This section looks for the biaxial strain in the (001) plane at which the band gap of La4ZnHgSe8 (I-4) comes to 1.507 eV (to within 0.005 eV). The calculations use PBE in CP2K 2026.2. Runs are possible at -2, -1, 0, +1 and +2 % and at no other settings.

Starting at 0 %, we obtain 1.496 eV.
The result falls short of the target, but it does not tell us which way to go. A second run at -2 % gives 1.397 eV.
Going in that direction made matters worse. A run at +2 %, on the other side, gives 1.522 eV.
The results at 0 % and +2 % bracket the target. The next run is therefore at +1 %, between them, and yields 1.519 eV.
Since 0 % and +1 % are adjacent settings whose results lie on opposite sides of 1.507 eV, and neither is close enough, no setting satisfies the tolerance. The best available is 0 %, which gives 1.496 eV. Linear interpolation suggests the target would lie at about +0.5 %.